The question here is which biaxial strain in the (001) plane gives ScInGeSe4 (I-4m2) a volume per atom of 23.49 Å³, within 0.06 Å³. We calculate the volume per atom with PBEsol, using VASP 6.6.1. The calculations are possible at 0, +1, +2 and +3 % and at no other setting.

We begin with a run at +1 %, which gives 23.88 Å³. The current value is too high, and stretching a crystal usually gives it more volume. The next setting is therefore 0 %. It returns 23.51 Å³. This meets the target of 23.49 Å³ within the tolerance, and the search finishes after two runs.